Finding among crystals of space group Imm2 a crystal with a given mean nearest-neighbour distance

This search looks among 14 crystals of space group Imm2 for one whose mean nearest-neighbour distance equals 2.6038 Å, within 0.0200 Å. Candidates are calculated one after the other with MACE-MPA-0 in MACE 0.3.16. The mean atomic mass of each candidate is already known and is listed below.

```
candidate	mean atomic mass (u)
ZnHg2Te3	141.56
Y2Sc2Ga2InN7	44.29
Sr6GeCO2	64.24
Al4GaIn2P7	44.58
ZrHfTi2O8	41.12
Ge3Sn4Pb3	131.43
NbMoN2	54.22
Zn2BeSeS2	47.14
CoNiMoSi6	42.45
TiAl2Co2W	67.26
SrCuPbO3	67.73
Hf2GeC	110.41
Si2Ge2PbC	70.11
Na2Bi2S3O	72.01
```

For crystals of space group Imm2, earlier results indicate that the mean nearest-neighbour distance is mostly larger where the mean atomic mass is higher. The search uses this to decide which candidate to try. The search begins with CoNiMoSi6, which gives 2.3536 Å. The result is below the target. The search therefore moves to a crystal with a higher mean atomic mass, Na2Bi2S3O (72.01 u), which gives 2.6131 Å. The search is complete after two runs, because this crystal matches the target within the tolerance.